# Adjusting the share of Ni replaced by Mn to reach a target lattice parameter c in ZrNi (Cmcm)

Here it is shown how the share of Ni replaced by Mn can be found at which the lattice parameter c of ZrNi (Cmcm) equals 4.0204 Å to within 0.0030 Å. Each run is a calculation with PBEsol in VASP 6.6.1. For this question, the settings at which runs can be carried out are 0, 8.33, 12.5 and 25 %, and no others.

A value of 4.0748 Å is found in the first run, which is made at 25 %. The search was started at an extreme setting, and the result came out too high. Only one direction is left open. With 8.33 %, the next run yields 4.0467 Å. Moving in the same direction as before, the next run is made at 0 %. This is done because the last step went the right way but not far enough. It gives 4.0204 Å. The difference from the target, 4.0204 Å, is now within the tolerance, so the search can be ended.

In the following table, the runs are shown in the sequence in which they were made.

```
share replaced (%)   c (Å)
25                  4.0748
8.33                4.0467
0                   4.0204
```